### Selection from crystals of four elements by band gap

Calculations with r2SCAN in VASP were used to find, among 11 crystals of four elements, one whose band gap is 1.920 eV, within 0.100 eV. One candidate was calculated at a time. Earlier calculations have already provided the formation energy of every candidate. These values are listed here:

```json
[
  {"candidate": "Zn2PHS5", "structure": "P-1", "formation energy (eV/atom)": -0.502},
  {"candidate": "LaMnSbO", "structure": "P4/nmm", "formation energy (eV/atom)": -2.062},
  {"candidate": "Ta2PbBi2O9", "structure": "I4/mmm", "formation energy (eV/atom)": -2.270},
  {"candidate": "BaCaSn2O6", "structure": "Fm-3m", "formation energy (eV/atom)": -2.421},
  {"candidate": "AlGa4Sb4As", "structure": "Cm", "formation energy (eV/atom)": -0.263},
  {"candidate": "Cs2GaTlCl6", "structure": "P4/mmm", "formation energy (eV/atom)": -1.556},
  {"candidate": "Sn2Pb2TeSe3", "structure": "P4/mmm", "formation energy (eV/atom)": -0.465},
  {"candidate": "Sc2ZrPbO6", "structure": "R32", "formation energy (eV/atom)": -3.104},
  {"candidate": "BaSr2Sn3O9", "structure": "P4/mmm", "formation energy (eV/atom)": -2.487},
  {"candidate": "KLaRu2O6", "structure": "Imm2", "formation energy (eV/atom)": -1.964},
  {"candidate": "AlIn4As3P2", "structure": "R3m", "formation energy (eV/atom)": -0.418}
]
```

Earlier results for crystals of four elements show that those with a higher formation energy mostly have a smaller band gap, and this was used to guide the choice of candidates.

First, AlIn4As3P2 was calculated, with a result of 0.609 eV. To bring the result up, Cs2GaTlCl6 was taken next, as its formation energy of -1.556 eV/atom is lower. It gave 0.000 eV. For Cs2GaTlCl6, the result went the wrong way, which shows that the formation energy does not decide everything. The search was continued from there. To bring the result up, Sc2ZrPbO6 was taken next, as its formation energy of -3.104 eV/atom is lower. It gave 2.800 eV. A straight line through the last two results puts the target at a formation energy of about -2.617 eV/atom. Of the candidates left, BaSr2Sn3O9 comes nearest (-2.487 eV/atom), and it gave 1.908 eV. The tolerance is met, so this is the crystal that was being looked for.